Matching a target surface energy within films with (11-20) faces

This brief looks among 9 films with (11-20) faces for one with a surface energy of 1.494 J/m², with a tolerance of 0.100 J/m². Runs use PBEsol in the unnamed code, one candidate at a time.

Earlier calculations give the mean nearest-neighbour distance of each candidate:

| candidate | crystal structure | film | mean nearest-neighbour distance (Å) |
|---|---|---|---|
| NbVC2(11-20) | P-6m2 | 4.4 Å | 1.9913 |
| La2MgMnO6(11-20) | R-3 | 8.2 Å | 1.9697 |
| Zn3Hg2SeS4(11-20) | R3m | 5.9 Å | 2.3395 |
| MgZn2Cd2Te5(11-20) | R3m | 4.5 Å | 2.6308 |
| CsCrS2(11-20) | R-3m | 7.3 Å | 2.5686 |
| NaAlO2(11-20) | R-3m | 8.6 Å | 1.9645 |
| MgZn2N2(11-20) | P-3m1 | 8.3 Å | 2.0432 |
| ZrTaNb2N4(11-20) | P3m1 | 6.0 Å | 2.0695 |
| AgSnBi(11-20) | R-3m | 4.5 Å | 2.7895 |

Earlier results for films with (11-20) faces show that those with a larger mean nearest-neighbour distance mostly have a lower surface energy. I use this to guide the choice. I start with MgZn2Cd2Te5(11-20), which gives 0.247 J/m². The result is below the target. Next is Zn3Hg2SeS4(11-20), whose mean nearest-neighbour distance is smaller at 2.3395 Å. It gives 0.342 J/m². Below the target, so the next candidate should have a smaller mean nearest-neighbour distance. NaAlO2(11-20), at 1.9645 Å, gives 1.517 J/m². It matches the target of 1.494 J/m², and I stop after three runs.